**Biaxial strain in the (001) plane as a control parameter for the volume per atom of Sr6SiGeO2 (Pmma)**

For Sr6SiGeO2 (Pmma), the biaxial strain in the (001) plane is varied until the volume per atom comes within 0.1 Å³ of 26.6 Å³, with each setting calculated in GPAW at the PBE level. The available settings are limited to 0, +0.8, +1.6 and +2.4 %, and no runs are possible at other values.

The initial setting is 0 %, for which the calculation gives 26.3 Å³.

The value obtained so far is too low. Since stretching a crystal usually gives it more volume, the next run is made with +0.8 %, which gives 26.6 Å³. The search therefore ends, the target of 26.6 Å³ having been reached within the tolerance after two runs.